To find which of 13 crystals of space group R3m reaches a Young's modulus of 133.2 GPa (within 5.0 GPa), I calculated candidates one after the other using SevenNet-l3i5 in SevenNet 0.13.0.

Earlier calculations already give the volume per atom of every candidate, listed below.

| candidate | volume per atom (Å³) |
|---|---|
| HfNbPb2O6 | 14.285 |
| Co2NiRu2 | 12.448 |
| YTaCu8Ag2 | 14.334 |
| Ga3In2Sb5 | 32.662 |
| Ga3In4As7 | 27.140 |
| Zn3Ga2O6 | 11.566 |
| HfWSiC | 14.326 |
| AlNiAg | 15.313 |
| Nb2Co9Mo | 11.941 |
| Zn2Cd2Te3Se | 31.257 |
| Li3VTe3S | 29.850 |
| CaZrAu2Sn2 | 24.642 |
| NiPtRu2Si8 | 14.815 |

For crystals of space group R3m, previous results suggest that the volume per atom and the Young's modulus mostly move in opposite directions. Candidates with a larger volume per atom should therefore have a lower Young's modulus, and I chose on that basis.

The first candidate was Co2NiRu2, and its Young's modulus came out as 199.1 GPa. To bring the value down, I chose CaZrAu2Sn2, with a larger volume per atom of 24.642 Å³, and it gave 53.4 GPa. That is too low, so the next candidate needed a smaller volume per atom: HfNbPb2O6, with 14.285 Å³. It gave 136.5 GPa. This one fits, and the search ended after three runs.